The goal is the pressure at which Sr2ZrTiO6 (Pmm2) has a lattice parameter a of 4.034 Å, to within 0.003 Å. Runs use PET-OMat-S in UPET. Settings available for runs: 0, 2, 4, 6 and 8 GPa. Intermediate values are not covered.

Starting at 0 GPa, the result is 4.059 Å. Pressure usually shortens the lattice parameters. With the value so far too high, the search continues at 2 GPa, which yields 4.046 Å. A straight line through the two latest runs hits the target near 3.8 GPa, so the next run is at 4 GPa. It gives 4.032 Å. This matches the target of 4.034 Å within tolerance. The search stops after three runs.